The strain along [11-20] under uniaxial stress is to be found at which C (R-3m) has a maximum zone-centre phonon frequency without LO shift of 1528.3 cm⁻¹, within 3.0 cm⁻¹. Calculations are done with GFN1-xTB in tblite. Calculations are possible at -1, -0.5, 0, +0.5 and +1 % and at no other setting.

The first run is made at 0 %. Result: 1516.0 cm⁻¹. This is too low. With one run, the direction is not yet known, so a second run is made at -0.5 %, giving 1530.0 cm⁻¹. This result lies within the tolerance, so no further runs are needed. Total: two runs. Exactly 1528.3 cm⁻¹ would be expected at about -0.439 %, interpolating between runs.